At which biaxial strain in the (001) plane does the mean nearest-neighbour distance of AlGaAu (half-Heusler) come to 2.649 Å, within 0.002 Å? This question is addressed by WC calculations performed with SIESTA. Runs are available exclusively at 0, +1.5, +3 and +4.5 %, and no intermediate settings were examined.

The search begins at 0 %, where the value is 2.627 Å.

The present value is too low. Because stretching a crystal usually moves its atoms apart, the appropriate next setting is +3 %, and this yields 2.648 Å.

The result agrees with 2.649 Å to within the tolerance, so the search ends here, after two runs in total.